Among 9 crystals of space group Imm2, one with a shear modulus of 36.27 GPa is sought, within 3.00 GPa. The shear modulus comes from SevenNet-0 runs in SevenNet 0.13.0, one candidate after the other.

Below is the volume per atom for each candidate, as found in earlier calculations.

```
candidate   volume per atom (Å³)
Al2In3P5                   23.92
TaNbP2                     16.07
Mg3Te2Se                   31.59
TiTaMo2                    16.52
ZrHfSiGeO8                 10.88
Li4Ag4SO3                  16.16
Al3PN2                     13.21
ZrTi2NbO8                  11.78
NbAlO4                     17.24
```

The choice is guided by earlier results for crystals of space group Imm2: where the volume per atom is larger, the shear modulus is mostly lower.

ZrTi2NbO8 comes first. Its shear modulus is 76.14 GPa.

Above the target. NbAlO4 has a larger volume per atom, 17.24 Å³, and gives 29.18 GPa.

By a straight line through the two latest results, the target lies near a volume per atom of 16.42 Å³. TiTaMo2, at 16.52 Å³, is nearest and gives 37.41 GPa.

The result lies within the tolerance, so this is the crystal being sought.